Candidates from a set of 16 crystals of space group Pm that contain germanium are calculated in turn, with MACE-MPA-0 in MACE, until one has a maximum zone-centre phonon frequency without LO shift within 30.0 cm⁻¹ of 424.6 cm⁻¹. Known values of mean atomic mass for the candidates are listed below.

| candidate | mean atomic mass (u) |
|---|---|
| TiNi2PdGe4 | 70.3 |
| Pt2Ir2SiGe3 | 127.6 |
| NbSi2GeO8 | 29.1 |
| CoNiSi4Ge2 | 46.9 |
| Ti3PdSi2Ge2 | 56.4 |
| HfSi2Ge3N8 | 40.3 |
| Co3Ni3Si2Ge | 53.5 |
| TiPt3Si3Ge | 98.7 |
| ZrSi3Ge2N8 | 30.9 |
| Si4GeSnN8 | 29.7 |
| PdPt3Si3Ge | 106.1 |
| ZrNi3Si3Ge | 53.0 |
| Pd2PtRuGe4 | 99.9 |
| CoNi2AuGe4 | 83.0 |
| Pd3PtSi3Ge | 83.9 |
| CoPd5SiGe2 | 84.9 |

The choice is guided by earlier results for crystals of space group Pm that contain germanium. In these, a higher mean atomic mass mostly accompanies a lower maximum zone-centre phonon frequency without LO shift.

The first candidate is Pd2PtRuGe4. Its maximum zone-centre phonon frequency without LO shift comes out as 224.2 cm⁻¹. A value below the target calls for a lower mean atomic mass. The choice is TiNi2PdGe4, whose mean atomic mass is 70.3 u, and its result is 258.6 cm⁻¹. The value lies below the target. Next comes ZrNi3Si3Ge, which has a lower mean atomic mass, namely 53.0 u, and gives 395.0 cm⁻¹. The result matches the target of 424.6 cm⁻¹ within the tolerance. This crystal is the one looked for.